Among 11 crystals that contain lithium, one with a volume per atom of 28.4 Å³, within 0.8 Å³, was to be found. Candidates were calculated one at a time with PBE in VASP.

For each candidate, the mean atomic mass, which was known beforehand, is given in the following table.

<table>
<tr><th>candidate</th><th>structure</th><th>mean atomic mass (u)</th></tr>
<tr><td>LiPS3</td><td>R-3c</td><td>26.8</td></tr>
<tr><td>Li3Sc</td><td>P6_3/mmc</td><td>16.4</td></tr>
<tr><td>LiS3</td><td>P6/mmm</td><td>25.8</td></tr>
<tr><td>Li3H2</td><td>R32</td><td>4.6</td></tr>
<tr><td>Li3Ti</td><td>Cu3Au type</td><td>17.2</td></tr>
<tr><td>Li2Y2Sn</td><td>P6/mmm</td><td>62.1</td></tr>
<tr><td>LiGe6As8</td><td>Fm-3m</td><td>69.5</td></tr>
<tr><td>LiBH4</td><td>P4/mmm</td><td>3.6</td></tr>
<tr><td>Li3Si2N3</td><td>Cmc2_1</td><td>14.9</td></tr>
<tr><td>Li2WO3</td><td>P6/mmm</td><td>41.0</td></tr>
<tr><td>Li7Sb</td><td>C2/m</td><td>21.3</td></tr>
</table>

In the search, use was made of earlier results for crystals that contain lithium, which show that a larger volume per atom is mostly found together with a higher mean atomic mass.

A value of 17.7 Å³ was obtained for Li7Sb, the first candidate. Too low, so the search moved to a higher mean atomic mass, choosing Li2WO3 at 41.0 u. It gave 8.6 Å³. For Li2WO3, the result went the wrong way, which shows that the mean atomic mass does not decide everything. The search was continued from there. To bring the result up, LiGe6As8 was taken next, as its mean atomic mass of 69.5 u is higher. It gave 28.6 Å³. This crystal is therefore the one that was looked for, and the search was ended there.